Aim: find the thickness of a hydrogen-capped film with (110) faces at which the electron affinity of GeSn (zinc blende) reaches 3.51 eV, within 0.03 eV. Calculations with r2SCAN in VASP answer this. The structures used here come from a relaxation with PBEsol. That step came first. The available settings are 4.3, 6.5, 8.6 and 10.8 Å. No other setting can be run.

At 8.6 Å, the first run gives 3.62 eV. This is too high. The direction is not yet known, so a second run is made at 6.5 Å. It gives 3.51 eV. The target 3.51 eV is met within the tolerance. The search ends here.